Our task is to locate the biaxial strain in the (010) plane that brings the maximum atomic spin moment of MnCo4W3P4 (Pm) to 2.42 μB, within 0.04 μB, by means of PBEsol calculations in GPAW. Calculations are available only at the following settings: -1.6, -0.8, 0, +0.8 and +1.6 %.

At −1.6 %, the initial run gives 1.83 μB. The first run was placed at one end of the range of settings, and its result came out too low. Only settings on one side are left to try, so the search moves to −0.8 %, which gives 2.18 μB. Drawing a straight line through the two most recent points, we expect the target at roughly −0.25 %. The closest setting we can use is 0 %. It gives 2.43 μB. This value is close enough to 2.42 μB, and the search is complete after three runs.